## Selecting from crystals that contain zinc by minimum direct gap

Which of 10 crystals that contain zinc has a minimum direct gap of 2.30 eV, within 0.10 eV? To find out, we calculate the minimum direct gap of one candidate after another with LDA in CP2K. These calculations start from structures that had previously been relaxed with PBE.

The following table lists the candidates together with their known mean atomic mass.

| candidate | mean atomic mass (u) |
|---|---|
| Zn4B3SbO10 (Cm) | 32.0 |
| ZnS (R3m) | 48.7 |
| ZnPb2Te2S (P3m1) | 127.8 |
| MgZnSi2N4 (P2_1) | 25.2 |
| CaZnF4 (I4_1/a) | 30.2 |
| V2Zn2O7 (C2/m) | 31.3 |
| Zn2P2O7 (C2/m) | 27.7 |
| MgZn3O4 (I-42m) | 35.6 |
| Cs2CaZnBr6 (Fm-3m) | 85.1 |
| Mg3Zn4CdO8 (Pm) | 35.9 |

The choice of candidates is guided by earlier results for crystals that contain zinc, in which a higher mean atomic mass mostly came with a smaller minimum direct gap.

A first calculation, for CaZnF4, yields 4.84 eV.

That is above the target, so we choose ZnPb2Te2S, whose mean atomic mass of 127.8 u is higher. It gives 0.78 eV.

A straight line through the last two results places the target at a mean atomic mass of about 91.3 u. The closest remaining candidate is Cs2CaZnBr6 (85.1 u), which gives 2.28 eV.

It matches the target of 2.30 eV within the tolerance, and the search stops after three runs.